**Search over biaxial strain in the (0001) plane for a wanted band gap of MnO (R-3m)**

What biaxial strain in the (0001) plane brings the band gap of MnO (R-3m) to 2.01 eV, within 0.01 eV? This was settled by calculations with PBEsol+U, using FLEUR MaX-R8.1. The calculations were done on structures that had previously been relaxed with PBEsol. Runs can only be carried out at the following settings: -3.6, -2.4, -1.2 and 0 %.

A first run was made at 0 % and gave 1.85 eV. Since the first run already used an extreme setting and its value came out too low, the search could only continue in one direction. The next run was made at −1.2 %, which gave 1.91 eV. A straight line through the last two runs reaches the target at about −3.2 %. The nearest available setting, −3.6 %, was run next and gave 2.01 eV. This agrees with the target of 2.01 eV within the tolerance. In total, three runs were made.